A search among crystals that contain carbon for a given density

This search goes through 12 crystals that contain carbon to find one with a density of 6.619 g/cm³ within 0.400 g/cm³. The calculations use PBEsol in ABINIT, one crystal at a time.

Each candidate's mean atomic mass, which is known beforehand, is given below.

| candidate | structure | mean atomic mass (u) |
|---|---|---|
| SiC | P3m1 | 20.05 |
| Si2CO6 | C2 | 18.24 |
| Ti4C3O | Cmmm | 30.44 |
| SnC | wurtzite | 65.36 |
| Zr2CN | P-3m1 | 52.12 |
| TaWC2 | P3m1 | 97.20 |
| ZrC | rock salt | 51.62 |
| ZrAlWC | P6_3mc | 78.51 |
| MgAl2C2 | P-3m1 | 20.46 |
| SiC | Pmma | 20.05 |
| Sc4C3 | R-3m | 30.84 |
| HfTa3C4 | P4/mmm | 96.17 |

Since earlier results for crystals that contain carbon show that a higher mean atomic mass mostly goes with a higher density, the mean atomic mass serves as a guide in this search.

For ZrAlWC, the first crystal calculated, the result is 8.874 g/cm³. To bring the value down, we go to a lower mean atomic mass. The candidate Zr2CN, at 52.12 u, gives 7.039 g/cm³. A straight line through the last two results places the target at a mean atomic mass of about 46.08 u. The closest remaining candidate is ZrC (51.62 u), which gives 6.729 g/cm³. Since this is within the tolerance of the target, no further crystals need to be examined.